### Finding the share of S replaced by Se that gives SnS2 (Fd-3m) a chosen transverse speed of sound

Here the share of S replaced by Se serves as the setting to be tuned. The goal is a transverse speed of sound of 2.222 km/s for SnS2 (Fd-3m), within 0.030 km/s, as calculated with PET-MAD-S 1.6 in UPET 0.3.1. Runs could be carried out at 0, 25, 50, 87.5 and 100 % and at no other setting.

A first calculation is made at 25 %. It yields 2.385 km/s. The result lies above the target. To find the direction, a second run follows at 50 %, giving 2.231 km/s. With this result, the target of 2.222 km/s is met within the tolerance. The search is complete.